### Locating a prescribed minimum direct gap within a set of films that contain iodine

Among 11 films that contain iodine, the aim is to find one with a minimum direct gap of 2.983 eV, within 0.050 eV. The minimum direct gap is calculated with PBEsol in the unnamed plane-wave code, one candidate at a time. The table below lists the mean nearest-neighbour distance for each candidate. These values come from earlier calculations.

| candidate | crystal structure | film | mean nearest-neighbour distance (Å) |
|---|---|---|---|
| SrBiIO2(100) | Cmcm | 8.8 Å | 2.443 |
| AgIO4(001) | I4_1/a | 5.8 Å | 1.885 |
| SrCaSbI(110) | P4/mmm | 6.6 Å | 3.170 |
| Cs3RbI2Br2(10-10) | R-3m | 7.4 Å | 3.472 |
| BaScIO2(100) | Cmcm | 9.1 Å | 2.359 |
| PtI2(001) | P2_1/c | 6.8 Å | 2.607 |
| InI(010) | – | 12 Å, In at the surface | 3.188 |
| KInI2(010) | – | 12 Å, K at the surface | 3.336 |
| CuI(110) | zinc blende | 8.4 Å | 2.514 |
| CuAgI2(11-20) | P3m1 | 8.6 Å | 2.578 |
| NaInI2(010) | – | 12 Å, Na at the surface | 3.170 |

Among films that contain iodine, the mean nearest-neighbour distance and the minimum direct gap mostly rise together, according to earlier results. The search uses this relation.

1. The calculation begins with KInI2(010) and yields 1.333 eV.
2. Since the result is too low, a candidate with a larger mean nearest-neighbour distance is chosen. Cs3RbI2Br2(10-10) has a mean nearest-neighbour distance of 3.472 Å and gives 2.957 eV.

This crystal meets the target of 2.983 eV within the tolerance. Two runs were needed in total.